Using MACE 0.3.16 with MACE-MPA-0, we screen 16 crystals that contain magnesium one by one for a formation energy of −2.9078 eV/atom within 0.1000 eV/atom. Previously calculated volumes per atom of the candidates are given below.

```
candidate,volume per atom (Å³)
Sr4MgTi3O10 (I-4m2),13.706
MgSi2O4 (Imma),10.928
MgZnO2 (F-43m),12.298
SrMg2Sb2 (P-3m1),30.714
CaMgSn2O6 (R3),12.677
MgGaIn2 (I-4m2),23.342
Na2MgGeO4 (Pmm2),10.865
Mg5ZnSe6 (P4/mmm),20.586
MgHfAl2O6 (P-3m1),10.661
Mg3CdO4 (Pm-3m),10.954
MgZnS2 (P3m1),21.697
MgCdSn2S4 (Amm2),29.514
MgAl4 (I4/mmm),17.550
Mg3Te2Se (P-6m2),24.986
MgSc2GeO6 (P2_1/c),10.339
Sr2MgReSe6 (Fm-3m),26.254
```

Among crystals that contain magnesium, a larger volume per atom has mostly gone with a higher formation energy in earlier results, and this guides the search.

For Mg3CdO4, the first candidate, the formation energy is −2.2902 eV/atom.

The value is too high. MgSc2GeO6, with a smaller volume per atom (10.339 Å³), gives −2.9476 eV/atom.

With this result, the crystal matching −2.9078 eV/atom is found.